**Selecting from crystals that contain selenium by minimum direct gap**

Calculations with PBEsol in VASP are used to find which of 14 crystals that contain selenium has a minimum direct gap of 0.71 eV to within 0.08 eV, treating one candidate at a time. The candidates are listed below together with their mean atomic mass, which is known in advance.

```
candidate            mean atomic mass (u)
Li3AuSe2 (Cmme)                        63
Li3BiSe3 (R3c)                         67
Cu3AsSe3 (R3c)                         72
Zn3BeSe4 (P3m1)                        65
Li2Se (Pn-3m)                          31
MgZn3Se2S2 (R3m)                       55
Na4SrSe2I2 (P4/mmm)                    66
Cd3SeS2 (P31m)                         80
Al2CuAuSe4 (I-4)                       79
NaY3TeSeS3 (P-6)                       66
CdPb2SeS2 (P3m1)                      112
BeCd2SeS2 (Imm2)                       63
ZnBeSe2 (I-42d)                        58
Mg2Zn2CdSe5 (R3m)                      69
```

Earlier results for crystals that contain selenium show that those with a higher mean atomic mass mostly have a smaller minimum direct gap. This guides the choice of candidates.

1. The first candidate is Al2CuAuSe4, with a calculated minimum direct gap of 0.54 eV.
2. The result lies below the target. Moving to a lower mean atomic mass, the next candidate is Cu3AsSe3 (72 u), which gives 0.67 eV.

This satisfies the tolerance, so the crystal is the one sought. The search required two runs in total.